**Tuning the band gap of ZnGeN2 (Pna2_1) by strain along [010] under uniaxial stress**

Runs with PBE in GPAW determine at which strain along [010] under uniaxial stress the band gap of ZnGeN2 (Pna2_1) comes to 1.71 eV, within 0.01 eV. The settings open to calculation are -1.5, 0, +1.5 and +3 %, and no others.

The search starts at +1.5 %, with a result of 1.65 eV. This is too low, and one run does not show which way to go. A second run at +3 % gives 1.59 eV. Taking the last two runs as a straight line, the target falls at about 0.0 %. The closest setting available, 0 %, yields 1.71 eV. That is close enough to the target, so the search stops here.